Finding the biaxial strain in the (0001) plane that gives TaSiC2 (P3m1) a chosen density

This search uses MACE-MPA-0 in MACE to find the biaxial strain in the (0001) plane at which TaSiC2 (P3m1) reaches a density of 7.80 g/cm³ within 0.01 g/cm³. The calculations can only be run at the following settings: 0, +0.75, +1.5 and +2.25 %.

A first run at 0 % returns 7.88 g/cm³. The result so far is too high. Since stretching a crystal usually lowers its density, the next setting should lie on the side that corrects this, so we ran +0.75 %, which gave 7.80 g/cm³. This meets the target within the tolerance, and the search stops here. All together, two runs were made.